Which biaxial strain in the (0001) plane brings the density of WSi2 (P6_222) to 9.59 g/cm³, give or take 0.01 g/cm³? The calculations below, done with SevenNet-l3i5 in SevenNet 0.13.0, settle it. The available runs are at 0, +0.8, +1.6 and +2.4 %, and computing at any other setting was not possible.

Starting at 0 %, the result is 9.72 g/cm³.
Given that stretching a crystal usually lowers its density and that the result is too high, +0.8 % is next. That run returned 9.65 g/cm³.
Linearly, the last two runs point to about +1.49 %. I used +1.6 %, the nearest setting, and got 9.58 g/cm³.
That is within tolerance of the target, so the search stops here.